The question is which of these 13 crystals that contain oxygen has an effective electron mass of 0.97 mₑ, within 0.03 mₑ. The effective electron mass is calculated with revPBE+D3(BJ) in CP2K, one candidate at a time. All geometries come from an earlier relaxation with PBE.

Earlier calculations already provide the band gap of all candidates:

```
candidate	band gap (eV)
SiO2 (C2)	6.89
Al3As2PO12 (C2)	4.20
AlPO4 (P3_121)	5.82
GeC2O6 (C222)	4.03
Mg5ZnO6 (C2/m)	3.53
SrMgTeO (Cmcm)	1.76
SrCdTeO (Cmcm)	0.36
GaInCdO4 (Imma)	1.09
Al3AsP2O12 (C2)	4.53
CaZn3O4 (Pm)	1.41
SrZnTeO (Cmcm)	1.43
AlGaIn2Cd2O8 (C2/m)	1.25
CaGe2O5 (P-1)	2.38
```

For crystals that contain oxygen, earlier results link a larger band gap to a larger effective electron mass in most cases. This is used to pick the next candidate. The first candidate is AlGaIn2Cd2O8, with an effective electron mass of 0.19 mₑ. Since the value falls short, a candidate with a larger band gap comes next. That is Al3AsP2O12 (4.53 eV), which gives 0.99 mₑ. That is within the tolerance, so this crystal is the one being looked for.